We want to find the strain along [0001] under uniaxial stress at which AlCu (R-3m) has a mean nearest-neighbour distance of 2.621 Å, with a tolerance of 0.001 Å. To do this, we run PBE calculations in VASP 6.6.1 at several settings. Keep in mind that the search is limited to the settings 0, +0.5, +1 and +1.5 %, because runs can only be carried out at these.

To start, we try 0 %, which gives 2.614 Å. The result so far is too low. Since stretching a crystal usually moves its atoms apart, the next setting should lie on the side that corrects this, so we ran +1 %, which gave 2.628 Å. A straight line through the last two runs reaches the target at about +0.50 %. The nearest available setting is +0.5 %, which gives 2.621 Å. This result meets the target within the tolerance, so we stopped the search at this point.